The pressure that gives GeO2 (rutile) a chosen electronic permittivity

For GeO2 (rutile), the electronic permittivity depends on pressure. The aim is a value of 4.21, within 0.01. The calculations are done with PBEsol in Quantum ESPRESSO. The settings at which a calculation may be performed are restricted to 0, 3, 6, 9 and 12 GPa.

The first run is at 0 GPa. It gives 4.42. An end setting was tried first, and the value was too high. The remaining settings all lie on one side of it. Next comes 3 GPa, which gives 4.36. The result came closer to the target. The next run moves further, to 9 GPa. It yields 4.25. A linear estimate puts the target near 11.2 GPa. The nearest setting available is 12 GPa. There the result is 4.21. The target is met within the tolerance. That ends the search after four runs.